The following runs, performed with PBE in Quantum ESPRESSO, seek the biaxial strain in the (001) plane that brings the mean nearest-neighbour distance of Ni6SiGe (P4/mmm) to 2.4550 Å, with a tolerance of 0.0020 Å. Calculations are available only at the following settings: -3, -2, -1 and 0 %.

A first calculation at 0 % returns 2.4784 Å. So far the result is too high. It is known that stretching a crystal usually moves its atoms apart. The search therefore moves to -1 %, which yields 2.4724 Å.

A linear estimate based on the last two results places the target near -3.9 %. The closest setting that can be used is -3 %, and it yields 2.4291 Å. A straight line through the last two runs reaches the target at about -1.8 %. The nearest available setting is -2 %, which gives 2.4541 Å. This value meets the target of 2.4550 Å within the tolerance, which concludes the search.